The task is to find, among 11 crystals of space group I4/mmm that contain iron, a crystal whose elastic constant C44 is 102 GPa, allowing a deviation of 5 GPa. We calculate the candidates one after another with MACE-MPA-0 in MACE.

We start from earlier calculations, which provide the mean nearest-neighbour distance of each candidate. The following table summarizes them.

```
candidate	mean nearest-neighbour distance (Å)
RbFe2Bi2	2.850
Fe2Ni3Pt2	2.570
Fe2Au3	2.744
Fe2CoNi	2.512
Sc2Al4FeGe2	2.569
Sc2FeGe2Sn4	2.667
Al3Fe4	2.501
FeCo2Pd2	2.515
Fe2Co3Pt2	2.572
Al3Fe2	2.436
Fe3Co2	2.471
```

It helps to know a trend seen in earlier results for crystals of space group I4/mmm that contain iron: a larger mean nearest-neighbour distance usually comes with a lower elastic constant C44. We rely on this trend when picking candidates. The first candidate is Fe2CoNi, with a calculated elastic constant C44 of 110 GPa. This is too high, so we next choose a crystal with a larger mean nearest-neighbour distance: FeCo2Pd2, whose mean nearest-neighbour distance is 2.515 Å. It gives 101 GPa. We have found a suitable crystal: FeCo2Pd2, with 101 GPa. This took two runs altogether.